The task is to find the strain along [0001] under uniaxial stress at which the density of CoPtO2 (R-3m) reaches 11.825 g/cm³, within 0.010 g/cm³. Calculations with PBEsol in VASP answer this. Calculations are available only at -1.5, 0, +1.5 and +3 %.

A first calculation at 0 % yields 11.769 g/cm³.

A result that is too low calls for a change of setting. The change is chosen because stretching a crystal usually lowers its density. -1.5 % is taken next. It yields 11.829 g/cm³. The result matches the target of 11.825 g/cm³ within the tolerance. No further run is needed.